### Finding the biaxial strain in the (001) plane that gives TaWMo6 (Pm) the wanted density

To find the biaxial strain in the (001) plane that brings the density of TaWMo6 (Pm) to 12.395 g/cm³, within a tolerance of 0.010 g/cm³, a sequence of EAM calculations was run with LAMMPS 22 Jul 2025. Because runs can be performed only at -1, -0.5, 0, +0.5 and +1 %, the discussion that follows is confined to these settings.

At +1 %, the initial calculation yields 12.124 g/cm³. The result so far was too low, and since stretching a crystal usually lowers its density, the next run used +0.5 %, which gave 12.194 g/cm³. Linear estimation from the two most recent results places the target near −0.94 %. The closest setting on offer is −1 %, where the result is 12.400 g/cm³. Since this meets the target of 12.395 g/cm³ within the tolerance, the search ended here, having required three runs in all.